This section identifies which of 11 crystals of space group I-42d has a maximum zone-centre phonon frequency without LO shift of 359 cm⁻¹, within 20 cm⁻¹. The maximum zone-centre phonon frequency without LO shift is calculated for one candidate at a time with PET-MAD-S 1.6 in UPET 0.3.1. Earlier calculations give the volume per atom of each candidate, as listed in the following table.

| candidate | volume per atom (Å³) |
|---|---|
| AgBO2 | 9.22 |
| InAuTe2 | 33.28 |
| NaGaS2 | 22.77 |
| SiPbAs2 | 25.49 |
| YCuS2 | 23.06 |
| CuSiP2 | 17.67 |
| TiSn2N4 | 14.34 |
| CuAsN2 | 11.00 |
| In2AsP | 27.02 |
| GaAuS2 | 21.11 |
| CuBiN2 | 14.49 |

For crystals of space group I-42d, previous results show a lower maximum zone-centre phonon frequency without LO shift in most cases where the volume per atom is larger. This relation directs the search.

Calculated first, CuBiN2 has a maximum zone-centre phonon frequency without LO shift of 494 cm⁻¹. This is too high, so a crystal with a larger volume per atom is taken next: CuSiP2, whose volume per atom is 17.67 Å³. It gives 446 cm⁻¹. Joining the two latest results by a straight line gives a volume per atom of roughly 23.43 Å³ for the target. Among those left, YCuS2 (23.06 Å³) is nearest, and its result is 320 cm⁻¹. By a linear estimate, the target corresponds to a volume per atom of about 21.39 Å³. GaAuS2, whose volume per atom of 21.11 Å³ is nearest among the remaining candidates, yields 353 cm⁻¹. This meets the target: GaAuS2 gives 353 cm⁻¹. The search took four runs.